I want to find the pressure at which Si2GeN4 (Pm) has a lattice parameter a of 7.72 Å, within 0.01 Å. For this, I run PBEsol calculations in GPAW. I can run the calculations only at the following settings: 0, 5, 10 and 15 GPa.

At 0 GPa, the first calculation yields 7.78 Å. The result so far is too high. Since pressure usually shortens the lattice parameters, I move to 5 GPa, which gives 7.72 Å. The result lies within the tolerance. I end the search after two runs.